Among 11 crystals that contain phosphorus, one was sought with a band gap of 2.236 eV, within 0.100 eV. The G0W0@PBE calculations, run in VASP, took one candidate at a time. The structures used here had first been relaxed with PBEsol.

Each candidate's mean atomic mass was already available and is listed below.

```
candidate     structure  mean atomic mass (u)
Al6As5P            P3m1                    47
GaBP2               R3m                    36
Al5As3P2            R3m                    42
Al4SbAs2P           I-4                    51
KPH2SO3              Cm                    19
Mg3PCl3           Pm-3m                    30
Al2GaInP4          Pmm2                    45
AlGaIn2As2P2       Pmm2                    67
Al3Sb2P           I-4m2                    59
GaAlP2           Pmn2_1                    40
Al5GaAsPN4           P3                    31
```

The choice of candidates drew on a pattern seen earlier in crystals that contain phosphorus: where the mean atomic mass was higher, the band gap was mostly smaller.

The calculation for AlGaIn2As2P2, the first candidate, gave 1.324 eV.

The value was too low, pointing to a lower mean atomic mass. The next candidate, Al3Sb2P with 59 u, gave 1.505 eV.

Fitting a straight line to the two latest results gave a mean atomic mass of about 27 u. The nearest remaining candidate, Mg3PCl3 with 30 u, yielded 3.820 eV.

The last two points, on a straight line, placed the target at a mean atomic mass of about 50 u. Among those left, Al4SbAs2P with 51 u came closest. Its result was 1.681 eV.

Too low, and the search moved to a lower mean atomic mass, choosing Al2GaInP4 (45 u), which gave 2.137 eV.

The match was close enough to 2.236 eV, and the search among the crystals ended with this one.